For NbCd (Pmma), we look for the biaxial strain in the (001) plane at which the mean nearest-neighbour distance equals 2.8233 Å to within 0.0020 Å. Each run uses r2SCAN in VASP 6.6.1. The available runs cover -0.5, 0, +0.5 and +1 % and no other settings.

A first run at 0 % yields 2.8134 Å. So far the result is too low. It is known that stretching a crystal usually moves its atoms apart. This points to +0.5 % as the next setting, which yields 2.8237 Å. With this, the target is met and the search is complete. An interpolation between the runs puts the exact value of 2.8233 Å at about +0.481 %.